# Which of the films that contain aluminium has the wanted electron affinity

Problem: which of 9 films that contain aluminium has an electron affinity of 4.2 eV, within 0.1 eV? The electron affinity is calculated with SCAN in VASP, one candidate at a time. The crystal structures were relaxed beforehand with another method, PBE. Given data: the band gap of every candidate, taken from earlier calculations.

<table>
<tr><th>candidate</th><th>crystal structure</th><th>film</th><th>band gap (eV)</th></tr>
<tr><td>YAl3N4(100)</td><td>C2/m</td><td>19.8 Å</td><td>1.393</td></tr>
<tr><td>Al2Ga3Sb2As3(100)</td><td>I-4m2</td><td>8.4 Å</td><td>0.865</td></tr>
<tr><td>AlInSbAs(11-20)</td><td>R3m</td><td>4.4 Å</td><td>1.657</td></tr>
<tr><td>MgAlGaO4(11-20)</td><td>R3m</td><td>4.8 Å</td><td>3.201</td></tr>
<tr><td>AlInBiSb(11-20)</td><td>R3m</td><td>6.9 Å</td><td>0.150</td></tr>
<tr><td>Al2InAs3(010)</td><td>Imm2</td><td>12.4 Å</td><td>1.124</td></tr>
<tr><td>Al3Sb2As(11-20)</td><td>P3m1</td><td>6.4 Å</td><td>0.276</td></tr>
<tr><td>AlB2N3(100)</td><td>I-4m2</td><td>8.2 Å</td><td>1.867</td></tr>
<tr><td>LaLu2AlO6(11-20)</td><td>–</td><td>8 Å, Al at the surface</td><td>4.182</td></tr>
</table>

Among films that contain aluminium, a larger band gap has mostly gone with a smaller electron affinity in earlier results, so the search uses this as a guide.

For LaLu2AlO6(11-20), the first candidate, the calculation gives 2.9 eV.

Below the target: a smaller band gap is needed, and AlB2N3(100), at 1.867 eV, gives 3.8 eV.

By a linear estimate from the last two results, the target lies at a band gap near 0.838 eV. Closest among the rest is Al2Ga3Sb2As3(100), at 0.865 eV, which gives 4.1 eV.

Here the crystal meets the target of 4.2 eV, and no further candidates need checking.